At which biaxial strain in the (0001) plane does the minimum optical phonon frequency of MoB2 (P6/mmm) come to 301.5 cm⁻¹, within 1.0 cm⁻¹? We answer this with calculations using PBEsol in GPAW. Runs are possible only at -3, -2, -1 and 0 %, and the search therefore stays within this set.

Starting at -2 %, we find 322.8 cm⁻¹. We are above the target and do not yet know the direction, so we probe -3 %. The result is 323.2 cm⁻¹. The value moves away from the target, so we reverse direction and run at 0 %. We obtain 301.2 cm⁻¹. The value falls within the tolerance. We stop the search.